Worked exercise: searching crystals that contain phosphorus for a given band gap

The task is to find, among 12 crystals that contain phosphorus, one whose band gap is 3.7 eV to within 0.1 eV. Each candidate is calculated in turn with LAK in VASP.

The table below lists the formation energy for each candidate, taken from earlier calculations.

| candidate | structure | formation energy (eV/atom) |
|---|---|---|
| Al2AsP | P-4m2 | -0.665 |
| AlP | wurtzite | -0.753 |
| Al3SbAsP | P3m1 | -0.452 |
| Al4As3P | Pmm2 | -0.625 |
| Al4P3N | Pm-3m | -0.144 |
| AlInSbP | P3m1 | -0.375 |
| NbPO5 | P4/nmm | -2.821 |
| Ga2InB2P5 | I-4m2 | -0.206 |
| Ga3SbPN | P3m1 | -0.095 |
| RuP4 | P2_1/c | -0.456 |
| Al3As2P | I-4m2 | -0.636 |
| GaIn3As2P2 | Pmm2 | -0.455 |

For crystals that contain phosphorus, earlier results suggest that the band gap tends to be smaller when the formation energy is higher. We let this guide the search.

A calculation for AlP comes first and yields 2.7 eV.

This is too low, so we turn to a crystal with a lower formation energy: NbPO5, with -2.821 eV/atom. It gives 3.7 eV.

Since this crystal meets the target, the search is finished after two runs.